We want to find, among 9 crystals that contain aluminium, a crystal with an effective electron mass of 2.4 mₑ, allowing 0.1 mₑ either way. The effective electron mass is calculated for one candidate after another with PBE in CP2K. Before these calculations, the crystal structures had been relaxed with a different method, r2SCAN.

The following table collects the minimum direct gap of each candidate from earlier calculations.

```
candidate   structure  minimum direct gap (eV)
AlBP2            P3m1                      0.9
Al2GaInSe6         Cm                      1.3
Y2ScAlO6       P4/mmm                      2.4
AlB3N4          P-4m2                      3.5
NaAlSiO4         P6_3                      4.3
La2Y2Al2O9       P3m1                      2.1
Al6As5P            Pm                      1.5
ScAlO3           C2/c                      4.0
Al2AsP           P3m1                      1.9
```

Among crystals that contain aluminium, earlier results show that the effective electron mass is mostly larger when the minimum direct gap is larger. This guides our choice of candidate.

Our first calculation is for Al6As5P, with a result of 0.3 mₑ. Too low. The next candidate should have a larger minimum direct gap, so we take ScAlO3, at 4.0 eV, and get 2.4 mₑ. This is within the tolerance of the target, so this crystal is the one we were looking for.